A target minimum direct gap of 3.958 eV, with a tolerance of 0.006 eV, is set for MgPb2TeO6 (Fm-3m). The required biaxial strain in the (001) plane is located by calculations with HSE06@PBE in GPAW 26.7.0. The geometries used here were obtained from an earlier relaxation with PBE. Calculations can be carried out at -0.5, 0, +0.5 and +1 % and at no other settings.

The first run, at +0.5 %, gives 3.890 eV.

This is too low, and one run does not show which way to go, so a second run is made at −0.5 %. It gives 3.958 eV.

The result is close enough to 3.958 eV, so the search is ended. In total, two runs were made.